Calculations with r2SCAN, performed in the unnamed plane-wave code, are used to locate the pressure at which TiSnPb2O6 (Fm-3m) has a density of 8.985 g/cm³, within 0.010 g/cm³. Calculations are available only at the following settings: 0, 1.5, 3, 4.5 and 6 GPa.

At 0 GPa, the starting point, the calculation returns 8.746 g/cm³. It is well established that pressure raises the density. As the current result was too low, the setting 1.5 GPa was the sensible next choice, and it returned 8.818 g/cm³. A straight line through the previous two results meets the target at approximately 5.0 GPa. Running at the nearest available setting, 4.5 GPa, gives 8.955 g/cm³. That moved in the right direction, though not sufficiently. Continuing to 6 GPa yields 9.021 g/cm³. The target of 8.985 g/cm³ lies between the results for 4.5 GPa and 6 GPa, two settings that sit next to each other, and both fall outside the tolerance. The better of them is 4.5 GPa, with 8.955 g/cm³. Were a setting between them available, linear interpolation indicates it would lie near 5.2 GPa.